Target: a surface energy of 3.14 J/m², within 0.05 J/m², for one of 14 films that contain tungsten. Calculations are done one at a time with MACE-MPA-0 in MACE 0.3.16.

From previous calculations, the mean nearest-neighbour distance of each candidate is listed below.

```
candidate       crystal structure    film  mean nearest-neighbour distance (Å)
TaWN2(11-20)                 P3m1   9.2 Å                               1.9754
TiW(100)                   P2_1/m   5.5 Å                               2.6048
NbWMo(100)                   Fmm2   8.0 Å                               2.6503
TaW(110)                CsCl type   6.9 Å                               2.7699
ZrWC2(11-20)                P-6m2   6.1 Å                               2.0952
WMo4(010)                    Fmmm   4.4 Å                               2.6202
VWSi4(010)                   Cmmm   7.8 Å                               2.5057
WN(11-20)                 WC type   7.1 Å                               2.0894
AlFe2W(110)               Heusler   8.3 Å                               2.4747
W3Mo4(110)                   C2/m   8.6 Å                               2.6664
TaW2(001)                    Fmmm  20.3 Å                               2.7632
TaNbW3(110)                  I4mm   4.6 Å                               2.6412
WMoSi4(100)                  Cmmm   9.0 Å                               2.5401
W3Mo2Si10(010)               Fmmm   7.9 Å                               2.5662
```

Guide for the choice: in earlier results for films that contain tungsten, mean nearest-neighbour distance and surface energy mostly rise together.

1. The first calculation, for VWSi4(010), gives 1.92 J/m².
2. The result lies below the target. The next candidate therefore has a larger mean nearest-neighbour distance: TaW2(001), at 2.7632 Å, which gives 3.38 J/m².
3. The result is above target. Next comes W3Mo4(110), whose mean nearest-neighbour distance is smaller at 2.6664 Å, and it gives 3.17 J/m².

Match found. The search ends with this crystal.